This section describes a search for the biaxial strain in the (0001) plane that brings the volume per atom of GaInS3 (R3c) to 21.198 Å³, with a tolerance of 0.030 Å³. All runs use PBE in VASP. Calculations can be performed only at -0.8, 0, +0.8 and +1.6 %.

Starting at 0 %, the first result is 20.778 Å³. The value obtained so far is too low. Since stretching a crystal usually gives it more volume, the next run is made with +1.6 %, which gives 21.207 Å³. The target is thereby met within the tolerance, so no further runs are made. For a result of exactly 21.198 Å³, interpolation between the runs gives a setting of approximately +1.566 %.